Among 9 films with (010) faces that contain nitrogen, one with a work function of 4.6 eV, within 0.1 eV, is sought. The work function is calculated for one candidate at a time at the PBEsol level with VASP.

Values of the mean nearest-neighbour distance from earlier calculations are given below for all candidates.

```
candidate,crystal structure,film,mean nearest-neighbour distance (Å)
Zr2NbCN2(010),Imm2,4.5 Å,2.1604
ZrMo2N3(010),Cmc2_1,22.5 Å,2.1494
GeSn2N4(010),P2_1/m,5.0 Å,1.9005
Ti2Mo2CN(010),Imm2,4.2 Å,2.0356
HfTi2N3(010),C2/c,4.6 Å,2.0823
Hf3C2N(010),Immm,4.6 Å,2.1988
AlBAsN(010),Cm,3.9 Å,1.6690
Ti3CN2(010),Cmmm,19.1 Å,2.0812
ScInN2(010),C2/m,4.9 Å,2.1841
```

Among films with (010) faces that contain nitrogen, a smaller work function has mostly been found together with a larger mean nearest-neighbour distance in earlier work. The selection is guided accordingly.

1. The first candidate, Zr2NbCN2(010), yields a work function of 2.8 eV.
2. As the result is too low, GeSn2N4(010) is calculated next, its mean nearest-neighbour distance of 1.9005 Å being smaller. It yields 5.7 eV.
3. A straight line through the last two results places the target at a mean nearest-neighbour distance of about 1.9991 Å. Of the remaining candidates, Ti2Mo2CN(010) (2.0356 Å) lies closest and gives 3.8 eV.

The wanted crystal could not be located among the candidates examined. It is inferred from the results and the governing rule that its mean nearest-neighbour distance lies between 1.9005 Å and 2.0356 Å, a range in which no untried candidate is found. Across the three runs performed, the closest value, 3.8 eV, was computed for Ti2Mo2CN(010).